Which of 10 crystals of space group R-3m that contain cadmium has a Fermi velocity of 9.893 ×10⁵ m/s, within 0.300 ×10⁵ m/s? Each candidate is calculated in turn. The calculations use PBEsol in Quantum ESPRESSO. The table below shows the volume per atom for each candidate. These values come from earlier calculations.

\begin{tabular}{lr}
\hline
candidate & volume per atom (Å³) \\
\hline
NaCdO2 & 12.761 \\
Cd2NF & 14.327 \\
Cd2SeO & 17.366 \\
Cd2TeS & 23.082 \\
CdSiN2 & 15.112 \\
Cd2SeS & 21.047 \\
LiCd & 18.678 \\
ZnCdTe2 & 24.796 \\
Cd & 21.172 \\
LiCdO2 & 10.808 \\
\hline
\end{tabular}

The candidates are crystals of space group R-3m that contain cadmium. For such crystals of space group R-3m that contain cadmium, earlier results link a larger volume per atom with a higher Fermi velocity in most cases. The choice relies on this link.

1. A first calculation for Cd gives 14.322 ×10⁵ m/s.
2. The result is above the target. So a crystal with a smaller volume per atom comes next: CdSiN2, at 15.112 Å³. It yields 2.541 ×10⁵ m/s.
3. The last two results suggest, on a straight line, a volume per atom of about 18.894 Å³. The nearest candidate still open is LiCd (18.678 Å³). Its result is 9.767 ×10⁵ m/s.

This crystal is the one sought. The search ends.